Setting the pressure to get the target mean nearest-neighbour distance for Hf2Sn2TeS7 (Cm)

My goal was a mean nearest-neighbour distance of 2.538 Å for Hf2Sn2TeS7 (Cm), within 0.001 Å, by adjusting the pressure. I did the calculations in CP2K 2026.2 at the rev-vdW-DF2 level. The settings available to me are 0, 2, 4 and 6 GPa, and nothing in between.

Starting at 6 GPa, I got a value of 2.530 Å.

The value so far was too low. Since pressure usually brings the atoms closer together, I knew which side to go to, and the next run at 4 GPa gave 2.538 Å. This is close enough to 2.538 Å, and the search ended with that run.